A target effective hole mass among crystals that contain tin

Among 12 crystals that contain tin, we looked for one with an effective hole mass of 1.751 mₑ, allowing 0.050 mₑ, and evaluated the candidates one by one with rev-vdW-DF2 in Quantum ESPRESSO.

From earlier calculations, the candidates have the following values of minimum direct gap.

| candidate | minimum direct gap (eV) |
|---|---|
| Sn2SeS (Pmc2_1) | 0.8 |
| PtSn2SeS5 (P3m1) | 1.2 |
| PtSn2S6 (C2/m) | 1.4 |
| NbSn2BiO6 (R3) | 2.5 |
| ZnSnSe2 (R3m) | 0.8 |
| SnBi4Te7 (P-3m1) | 0.3 |
| GeSnF4 (P4/nmm) | 2.9 |
| CdSnCl4 (C2/m) | 3.2 |
| SnPbCl4 (R-3m) | 2.7 |
| NbSn2SbO6 (Amm2) | 1.3 |
| SnPb2I6 (P3m1) | 1.9 |
| V2Sn3O8 (C2) | 2.0 |

For crystals that contain tin, earlier results show a larger effective hole mass mostly where the minimum direct gap is larger, so this trend guides the search. The search began with ZnSnSe2, with a result of 0.429 mₑ. This is too low, so we turned to a crystal with a larger minimum direct gap: NbSn2BiO6, whose minimum direct gap is 2.5 eV, gives 0.679 mₑ. Too low, so a larger minimum direct gap was needed next. GeSnF4, with a minimum direct gap of 2.9 eV, yields 1.765 mₑ. The result falls within the tolerance, so this is the crystal the search was looking for.